The task for HfSeS (P3m1) is to find the biaxial strain in the (0001) plane that brings its density to 7.15 g/cm³, within 0.02 g/cm³, using PBE+D3(BJ) calculations in VASP. Runs can be done at -3.6, -2.4, -1.2 and 0 % only.

A first run is made at 0 % and gives 7.01 g/cm³. Result too low at this point. It is known that stretching a crystal usually lowers its density. Following that, -2.4 % was tried and gave 7.30 g/cm³. From the last two runs, a linear estimate gives roughly -1.2 %. The closest setting that can be run is -1.2 %, and it yields 7.15 g/cm³. Close enough to 7.15 g/cm³. Done after three runs.